The pressure at which the maximum zone-centre phonon frequency without LO shift of Cs2TeI6 (Fm-3m) reaches 162.67 cm⁻¹, within 0.60 cm⁻¹, is determined from calculations with r2SCAN in VASP 6.6.1. The settings accessible to the calculations are restricted to 0, 0.5, 1, 1.5 and 2 GPa.

The first calculation, at 0 GPa, gives 156.80 cm⁻¹. A value that was too low was obtained at the extreme setting used first, so that only one side of the range was left to be searched. The calculation with 0.5 GPa gave 159.71 cm⁻¹.

Assuming a linear dependence between the last two points, the target would be reached at about 1.01 GPa. At 1 GPa, the nearest setting available, 163.02 cm⁻¹ is obtained. This result meets the target within the tolerance. The search was accordingly concluded, three runs having been made in all.